### Finding a crystal with a given ionisation energy among films that contain oxygen

The aim is to find a crystal among 13 films that contain oxygen whose ionisation energy is 4.90 eV, accurate to 0.10 eV. Candidates are run one at a time with LDA in VASP. The mean nearest-neighbour distance of each candidate is already known from earlier calculations and is listed below.

```json
[
  {"candidate": "ZrO2(100)", "crystal structure": "P4_2/nmc", "film": "5.3 Å", "mean nearest-neighbour distance (Å)": 2.072},
  {"candidate": "CdSnO3(0001)", "crystal structure": "–", "film": "15 Å, Cd at the surface", "mean nearest-neighbour distance (Å)": 2.070},
  {"candidate": "LiNbO3(0001)", "crystal structure": "R-3", "film": "18.5 Å", "mean nearest-neighbour distance (Å)": 1.915},
  {"candidate": "Mg3ZnO4(11-20)", "crystal structure": "P3m1", "film": "4.8 Å", "mean nearest-neighbour distance (Å)": 1.888},
  {"candidate": "MgZnO2(11-20)", "crystal structure": "R-3m", "film": "4.5 Å", "mean nearest-neighbour distance (Å)": 1.992},
  {"candidate": "Li2NbBiO6(11-20)", "crystal structure": "R-3", "film": "5.1 Å", "mean nearest-neighbour distance (Å)": 1.921},
  {"candidate": "Ga2O3(100)", "crystal structure": "C2/m", "film": "17.7 Å", "mean nearest-neighbour distance (Å)": 1.851},
  {"candidate": "AlGaO3(100)", "crystal structure": "C2/m", "film": "17.3 Å", "mean nearest-neighbour distance (Å)": 1.830},
  {"candidate": "SnSiO4(100)", "crystal structure": "P-42_1m", "film": "6.7 Å", "mean nearest-neighbour distance (Å)": 1.781},
  {"candidate": "LaYO3(010)", "crystal structure": "P2_1/m", "film": "3.7 Å", "mean nearest-neighbour distance (Å)": 2.161},
  {"candidate": "Mg4CdO5(010)", "crystal structure": "Immm", "film": "4.3 Å", "mean nearest-neighbour distance (Å)": 2.103},
  {"candidate": "AgTcO4(001)", "crystal structure": "I4_1/a", "film": "11.1 Å", "mean nearest-neighbour distance (Å)": 1.831},
  {"candidate": "SrO(110)", "crystal structure": "rock salt", "film": "9.0 Å", "mean nearest-neighbour distance (Å)": 2.428}
]
```

The choice is guided by earlier results for films that contain oxygen, in which candidates with a larger mean nearest-neighbour distance mostly have a lower ionisation energy. For AlGaO3(100), the first candidate, the calculated ionisation energy is 7.05 eV. This is above the target, so we move to a crystal with a larger mean nearest-neighbour distance, namely Mg4CdO5(010) (2.103 Å), which gives 5.40 eV. From a straight line through the last two results, the mean nearest-neighbour distance we want is about 2.186 Å. The nearest remaining candidate is LaYO3(010) (2.161 Å), giving 4.88 eV. That matches the target of 4.90 eV, and the search stops after three runs.